The aim was to find the biaxial strain in the (0001) plane at which Cd4HgSe5 (P3m1) attained a density of 5.95 g/cm³ within 0.01 g/cm³. Calculations were performed with PBEsol in VASP 6.6.1. Only the settings -1.2, 0, +1.2 and +2.4 % were available for the calculations.

The first run, at +1.2 %, gave 6.03 g/cm³.

Because stretching a crystal usually lowers its density and the last result was too high, the search proceeded to +2.4 %. This run gave 5.95 g/cm³.

The target of 5.95 g/cm³ was thus met within the tolerance, and no further runs were made.